We're looking among 10 crystals of space group P-6m2 for one with a transverse speed of sound of 4.1 km/s, to within 0.1 km/s. We work through them one by one, using PET-OMat-S in UPET.

For each candidate, the mean nearest-neighbour distance is already known from earlier calculations, as shown in the table.

| candidate | mean nearest-neighbour distance (Å) |
|---|---|
| V2PSe | 2.431 |
| Al3Ru3W2 | 2.687 |
| TaNi6Si4 | 2.304 |
| La2Co2I | 2.839 |
| TiNbN2 | 2.189 |
| Al2CuAg | 2.640 |
| RbKSr6 | 4.287 |
| La2AlGaNi8 | 2.526 |
| Zr5HfN6 | 2.292 |
| InCu2Sb | 2.614 |

For crystals of space group P-6m2, a larger mean nearest-neighbour distance has mostly gone with a lower transverse speed of sound in earlier results, so that's a useful guide here.

Starting with La2AlGaNi8, the result is 2.6 km/s. This is too low. A crystal with a smaller mean nearest-neighbour distance is next. This is TiNbN2, with a mean nearest-neighbour distance of 2.189 Å. It gives 5.3 km/s. From a straight line through the last two results, the target sits at about 2.339 Å in mean nearest-neighbour distance. Nearest of the remaining candidates is TaNi6Si4 (2.304 Å), which gives 3.0 km/s. Since the result is below the target, we pick Zr5HfN6 with its smaller mean nearest-neighbour distance of 2.292 Å. That gives 4.1 km/s. So this is the crystal we were looking for.